Which of these 13 crystals that contain chlorine has a volume per atom of 28.7 Å³, within 0.7 Å³? We calculate the volume per atom one candidate at a time with PBEsol in GPAW. Here is the mean atomic mass of every candidate, which we know beforehand.

```
candidate           structure  mean atomic mass (u)
KInBrCl                  P4mm                 67.32
Li2Cl3                   R-3c                 24.05
Rb2Sn2BrCl5              Cmmm                 66.55
Ca6As3Br2Cl              P31m                 55.04
NaClF2                   R-3m                 24.11
LiTl2BiCl6             P4/mmm                 83.74
Cs2CaCl4               I4/mmm                 63.96
Mg4Cl5F3                P-43m                 27.62
RbClF2                   R-3m                 39.73
Cs2BrCl               Heusler                 95.29
K2LiSbCl6               Fm-3m                 41.96
CsTiCl3      cubic perovskite                 57.43
NaLiCl2                P4/mmm                 25.21
```

Among crystals that contain chlorine, a higher mean atomic mass has mostly gone with a larger volume per atom in earlier results. That guides which candidate we try.

The first calculation, for CsTiCl3, gives a volume per atom of 25.0 Å³.

Since that is too low, we choose KInBrCl, with a higher mean atomic mass of 67.32 u, and obtain 27.9 Å³.

The result falls short, so we pick LiTl2BiCl6, whose mean atomic mass is higher at 83.74 u. We get 28.8 Å³.

This is the crystal we were after, found after three runs.